Goal for SrS (rock salt): find the pressure at which its lattice parameter a reaches 6.0114 Å, within 0.0070 Å. We calculate this with r2SCAN in GPAW. The available settings are limited to 0, 1, 2, 3 and 4 GPa, and the answer must be sought among these.

At 0 GPa the first run comes out at 6.0446 Å. 1 GPa is the next setting to try, since the current value is too high and pressure usually shortens the lattice parameters. It comes out at 6.0084 Å. That matches 6.0114 Å within the tolerance. Search finished.